Screening crystals of space group R32 that contain oxygen for a target density

Which of 13 crystals of space group R32 that contain oxygen has a density of 7.14 g/cm³, within 0.10 g/cm³? We calculated the density with PBEsol in VASP, one candidate at a time. Below, each candidate is listed together with its known mean atomic mass.

| candidate | mean atomic mass (u) |
|---|---|
| LaAlFe2O6 | 37.36 |
| NaLi3Ta4O12 | 47.98 |
| LaDyAl2O6 | 45.14 |
| LaSc3B4O12 | 25.45 |
| KZn2BO3F2 | 29.63 |
| CaHfFe2O6 | 42.63 |
| CuSiO3 | 27.93 |
| Y2TiPbO6 | 52.89 |
| LaSc2InO6 | 43.96 |
| BaHfTi2O6 | 50.75 |
| Ga3InO6 | 42.00 |
| YAl2InO6 | 35.37 |
| Lu2YScO6 | 57.98 |

For crystals of space group R32 that contain oxygen, earlier results indicate that the density is mostly higher where the mean atomic mass is higher. The search made use of this relation. The search started with YAl2InO6, whose density comes out as 5.86 g/cm³. To raise the result, we selected a crystal with a higher mean atomic mass: LaDyAl2O6, at 45.14 u. Its calculation yields 7.16 g/cm³. This crystal thus satisfies the target of 7.14 g/cm³ within the tolerance and is the one sought.